## Finding the biaxial strain in the (0001) plane at which Li2NbBiO6 (R-3) reaches a target band gap

We want a band gap of 1.058 eV for Li2NbBiO6 (R-3), within 0.010 eV. The setting to change is the biaxial strain in the (0001) plane. All runs are PBEsol calculations in VASP 6.6.1. The structures used here come from an earlier relaxation with PBE. We can only run the calculation at 0, +1.5, +3 and +4.5 %. No other settings are available.

Our first calculation is at +4.5 %. It yields 0.904 eV. We started at an extreme setting. The value there is too low. This leaves settings on one side only. Next comes +3 %, with a result of 1.056 eV. This is close enough to 1.058 eV. The search ends after two runs.